Looking through films with (110) faces that contain tungsten for the required surface energy

The task is to find, among 12 films with (110) faces that contain tungsten, a crystal whose surface energy is 2.391 J/m² to within 0.030 J/m². Each candidate is calculated separately using LAMMPS with EAM.

Earlier calculations already provide the mean nearest-neighbour distance of each candidate. I list these values here.

| candidate | crystal structure | film | mean nearest-neighbour distance (Å) |
|---|---|---|---|
| AgW4(110) | I4/mmm | 9.1 Å | 2.71 |
| W2Mo5(110) | C2/m | 13.0 Å | 2.70 |
| WMo4(110) | I4/m | 9.9 Å | 2.71 |
| AuW(110) | CsCl type | 9.0 Å | 2.78 |
| W2Mo(110) | Cmme | 6.4 Å | 2.67 |
| TaW3(110) | Fm-3m | 4.5 Å | 2.72 |
| Ta2W2Mo3(110) | C2/m | 13.1 Å | 2.71 |
| TaWMo2(110) | Heusler | 6.7 Å | 2.73 |
| W2Mo3(110) | C2/m | 12.6 Å | 2.69 |
| Ta2W2Mo(110) | I4mm | 4.6 Å | 2.72 |
| W6Mo(110) | C2/m | 8.7 Å | 2.69 |
| TiW2(110) | C2/m | 7.8 Å | 2.70 |

To choose the next candidate, I relied on earlier results for films with (110) faces that contain tungsten: in these, a larger mean nearest-neighbour distance mostly comes with a lower surface energy.

Starting with W2Mo3(110), I get 2.806 J/m² for the surface energy.

Since the result is too high, I moved to WMo4(110), whose mean nearest-neighbour distance is larger at 2.71 Å. The result is 2.466 J/m².

The value is above the target. I therefore chose TaW3(110), with its larger mean nearest-neighbour distance of 2.72 Å, and got 2.402 J/m².

This crystal is the one that matches the target of 2.391 J/m², so the search is complete.